There are 11 crystals of space group Fm-3m to choose from, and the target is a Debye temperature of 458.53 K, within 10.00 K. Each candidate gets its own SevenNet-l3i5 calculation in SevenNet. For every candidate, the mean atomic mass is known in advance, as follows.

| candidate | mean atomic mass (u) |
|---|---|
| Ca2NbAlO6 | 29.6 |
| Cr3Si | 46.0 |
| Ba2TiSnO6 | 53.7 |
| RbKCd2F6 | 46.3 |
| NaNb2BiO6 | 51.4 |
| La2AlFeO6 | 45.7 |
| Ba2ScZrO6 | 50.7 |
| SrCaSn2O6 | 46.1 |
| BaLaRu2O6 | 57.4 |
| MnFePd6 | 93.7 |
| HfTiCl6 | 54.9 |

Previous results offer a hint for crystals of space group Fm-3m: where the mean atomic mass is higher, the Debye temperature is mostly lower.

The search starts with BaLaRu2O6, which gives 394.18 K. Since the value is below the target, Ba2ScZrO6 follows, its mean atomic mass of 50.7 u being lower. It returns 457.27 K. That matches the target of 458.53 K, so this crystal is the one sought.